We determine the share of Se replaced by P at which the lattice parameter b of SiSeS (P1) reaches 6.0469 Å within 0.0020 Å, using PBEsol calculations in VASP. Calculations are available only at the following settings: 0, 8.33, 12.5 and 25 %.

The search starts at 0 %, giving 6.0084 Å. An extreme setting was tried first. Its result was too low, which leaves only the settings on one side of it. Of these, 8.33 % is run next and gives 6.0149 Å. The change was in the right direction but insufficient. Continuing to 12.5 % gives 6.0204 Å. The last step moved toward the target but not far enough. The next run, at 25 %, gives 6.0456 Å. The target is met at 25 % with 6.0456 Å, after four runs in total.